This section describes a search among 12 crystals of space group Pm that contain germanium for a density of states near the Fermi level of 0.16 states/eV per atom (tolerance 0.01 states/eV per atom). Candidates were calculated sequentially with WC in GPAW. The atomic positions and cell parameters used were those obtained from a previous r2SCAN relaxation.

The candidates and their known mean atomic mass are as follows.

\begin{tabular}{lr}
\hline
candidate & mean atomic mass (u) \\
\hline
Co3PtSi2Ge2 & 71.66 \\
Ni4SiGe3 & 60.09 \\
NiPt3Si3Ge & 100.10 \\
Pt4SiGe3 & 128.29 \\
CoPt3Si3Ge & 100.13 \\
PdPt3Si3Ge & 106.07 \\
Ni2PdPtSiGe3 & 83.11 \\
Pd4SiGe3 & 83.96 \\
Ni3PdSi3Ge & 54.92 \\
PtIrSiGe & 122.00 \\
ZrHfSiGe & 92.61 \\
Co4SiGe3 & 60.21 \\
\hline
\end{tabular}

Among crystals of space group Pm that contain germanium, a higher mean atomic mass has in earlier results mostly gone with a lower density of states near the Fermi level. The selection of candidates was guided accordingly.

We began with CoPt3Si3Ge, obtaining a density of states near the Fermi level of 0.29 states/eV per atom. Being above the target, this result points to a higher mean atomic mass. PtIrSiGe, with 122.00 u, was therefore calculated next and gives 0.16 states/eV per atom. This is the crystal sought, identified after two runs.